Which of 11 crystals that contain aluminium has a maximum zone-centre phonon frequency without LO shift of 440 cm⁻¹, within 10 cm⁻¹? To answer this, we calculate the maximum zone-centre phonon frequency without LO shift of one candidate after another with r2SCAN in VASP.

The table below lists the volume per atom of the candidates, as obtained in earlier calculations.

| candidate | structure | volume per atom (Å³) |
|---|---|---|
| GaAlP2 | P-4m2 | 20.39 |
| Al4GaAsP4 | R3m | 20.89 |
| NbAlCoRu | P4mm | 13.80 |
| La2ScAlO6 | P4/mmm | 12.03 |
| AlW | Cmmm | 15.19 |
| Y2AlGaN4 | P2/m | 11.70 |
| Ta2Al3Co | R-3m | 14.52 |
| BaLaAlO4 | I4mm | 13.56 |
| Al2GaN3 | Immm | 8.63 |
| Al3AsP2 | I-4m2 | 21.25 |
| AlFe3 | Fm-3m | 12.08 |

Since earlier results for crystals that contain aluminium show that a larger volume per atom mostly accompanies a lower maximum zone-centre phonon frequency without LO shift, we let the volume per atom guide the choice.

1. The first candidate is Al4GaAsP4. Its maximum zone-centre phonon frequency without LO shift comes out as 478 cm⁻¹.
2. The result exceeds the target. We therefore turn to Al3AsP2, whose volume per atom is larger at 21.25 Å³, and obtain 449 cm⁻¹.

This crystal is therefore the one sought, and the search ends here.